## Dependence of the density of Ga6As5P (Cm) on biaxial strain in the (001) plane

For Ga6As5P (Cm), the biaxial strain in the (001) plane that gives a density of 5.21 g/cm³ within 0.01 g/cm³ is determined with MACE-MPA-0+D3(BJ), using MACE. The available settings are limited to -2.25, -1.5, -0.75 and 0 %.

The search is started at 0 %, where 5.09 g/cm³ is obtained. The value obtained so far is too low. Since stretching a crystal usually lowers its density, -0.75 % was run next, and 5.15 g/cm³ was obtained. A straight line through the last two runs reaches the target at about -1.50 %. The nearest available setting, -1.5 %, gives 5.20 g/cm³. With this, 5.21 g/cm³ is reached within the tolerance, and no further setting is tried.

The runs described above are collected in the following table in chronological order.

<table>
<tr><th>strain (%)</th><th>density (g/cm³)</th></tr>
<tr><td>0</td><td>5.09</td></tr>
<tr><td>-0.75</td><td>5.15</td></tr>
<tr><td>-1.5</td><td>5.20</td></tr>
</table>